# The density of states near the Fermi level as a criterion for choosing among crystals of space group Fm-3m

We seek, among 9 crystals of space group Fm-3m, a crystal whose density of states near the Fermi level is 0.804 states/eV per atom, to within 0.040 states/eV per atom. Candidates are calculated one after another with PBE in Elk. The structures used here come from an earlier relaxation with PBEsol.

The candidates and their known mean atomic masses appear in the table.

| candidate | mean atomic mass (u) |
|---|---|
| CuPt7 | 178.6 |
| W3Mo | 161.9 |
| Tl6Mo | 188.9 |
| Li3Pt | 54.0 |
| AuPt7 | 195.3 |
| Li3Zn | 21.5 |
| AgPt7 | 184.2 |
| Li3Hg | 55.4 |
| Li3Mg | 11.3 |

Earlier work on crystals of space group Fm-3m shows a common tendency. Those with the higher mean atomic mass mostly also have the higher density of states near the Fermi level. The next candidate is chosen with this in mind.

1. For Li3Pt, the first candidate, the calculation yields 0.307 states/eV per atom.
2. Too low a result points to a crystal with a higher mean atomic mass. The choice is W3Mo, with 161.9 u. It yields 0.509 states/eV per atom.
3. The result falls short of the target. We therefore turn to AuPt7, whose mean atomic mass of 195.3 u is higher. Its value is 1.501 states/eV per atom.
4. The last two results define a straight line. It reaches the target at a mean atomic mass of roughly 171.8 u, so CuPt7, at 178.6 u, is next. Its value is 1.260 states/eV per atom.

The search ends without a match. On the results so far and the rule that guided the search, the wanted crystal should have a mean atomic mass between 161.9 u and 178.6 u. None of the untried candidates lies in that range. The closest result was that of W3Mo, at 0.509 states/eV per atom.